# The Fermi velocity of crystals of space group Amm2: a targeted screening

The Fermi velocity of 8 crystals of space group Amm2 is to be calculated with LDA in FLEUR MaX-R8.1, one candidate at a time, until one meets 10.24 ×10⁵ m/s within 0.10 ×10⁵ m/s. All structures had previously been relaxed with PBEsol, a different method from the one used for the properties.

The table below gives the known mean atomic mass of each candidate.

```json
[
  {"candidate": "TiNbGe2", "mean atomic mass (u)": 72},
  {"candidate": "HfTiGe2", "mean atomic mass (u)": 93},
  {"candidate": "Au2BrCl", "mean atomic mass (u)": 127},
  {"candidate": "FeNiB2", "mean atomic mass (u)": 34},
  {"candidate": "FePtB2", "mean atomic mass (u)": 68},
  {"candidate": "Ga3Au", "mean atomic mass (u)": 102},
  {"candidate": "FeCoB2", "mean atomic mass (u)": 34},
  {"candidate": "TiTaGe2", "mean atomic mass (u)": 94}
]
```

Among crystals of space group Amm2, a higher mean atomic mass has mostly gone with a higher Fermi velocity in earlier results, which helped direct the search. Starting with HfTiGe2, the calculated Fermi velocity is 3.83 ×10⁵ m/s. This is too low, so a crystal with a higher mean atomic mass comes next: Ga3Au, whose mean atomic mass is 102 u. It gives 10.28 ×10⁵ m/s. This crystal therefore meets the target of 10.24 ×10⁵ m/s, which completes the search after two runs.